**Value of pressure giving a required lattice parameter a for BaSrZr2S6 (P-6m2)**

At which pressure does the lattice parameter a of BaSrZr2S6 (P-6m2) reach 6.7471 Å, within 0.0050 Å? Calculations with PBE in VASP 6.6.1 answer this. The settings open to calculation are 0, 0.5, 1 and 2 GPa, and no others.

First run at 0 GPa: 6.8504 Å. The current value is too high. It is known that pressure usually shortens the lattice parameters. The next setting is therefore 0.5 GPa, giving 6.8222 Å. The last two runs, joined by a straight line, put the target at about 1.83 GPa. The run at 2 GPa, nearest available, gives 6.7475 Å. This is within the tolerance. The search is complete after three runs.